Search over share of Zr replaced by Hf for a given density of ZrN (rock salt)

This part of the data set records a search for the share of Zr replaced by Hf that brings the density of ZrN (rock salt) to 8.931 g/cm³, to within 0.300 g/cm³, using calculations with PBEsol in Quantum ESPRESSO. Calculations in this data set can be run only at 0, 25, 50, 75 and 100 %, and no intermediate settings are available.

The initial run is made at 50 % and gives 10.675 g/cm³. Being too high, this first value calls for a second run to find the direction. At 100 % the result is 14.058 g/cm³. From a straight line through the previous two points, the target should lie at about 24 %. The run at 25 %, the closest setting available, returns 9.028 g/cm³. With this the search was complete, since the result is within the tolerance.